At what pressure does the mean nearest-neighbour distance of Ag2Ge2O3 (R-3m) reach 2.0709 Å, to within 0.0020 Å? We answer this with calculations using PBEsol in GPAW. Calculations are possible at 0, 1.5, 3, 4.5 and 6 GPa, but not at any setting in between.

A first run at 0 GPa yields 2.0880 Å.
The current value is too high, and pressure usually brings the atoms closer together. This points towards 1.5 GPa, where the result is 2.0794 Å.
A linear estimate from the last two runs puts the target at about 3.0 GPa. The nearest setting we can use is 3 GPa, giving 2.0717 Å.
This result is close enough to the target, so no further runs are needed.